I looked for the strain along [010] under uniaxial stress at which BaSb2 (P2_1/m) has a mean nearest-neighbour distance of 3.136 Å, allowing 0.001 Å either way, and used PET-MAD-S 1.6 in UPET 0.3.1 for every run. Runs can be done at -3, -1.5, 0, +1.5 and +3 % and at no other setting.

At +1.5 %, the first run gave 3.132 Å. The current value is too low. Stretching a crystal usually moves its atoms apart, so I chose +3 % as the next setting. It gave 3.136 Å. Since this lies within the tolerance, no further runs were needed. The search took two runs in total.